For MgZn5Te2S4 (P3m1), the biaxial strain in the (0001) plane that gives a volume per atom of 22.561 Å³, within 0.070 Å³, is sought with PET-OMAD-S calculations in UPET. Only the settings 0, +1.5, +3 and +4.5 % are available for runs.

A first calculation at +1.5 % yields 23.046 Å³.

Because stretching a crystal usually gives it more volume, a value that is too high points to 0 %. That setting gives 22.570 Å³. That is close enough to 22.561 Å³, within tolerance, so no further run is made.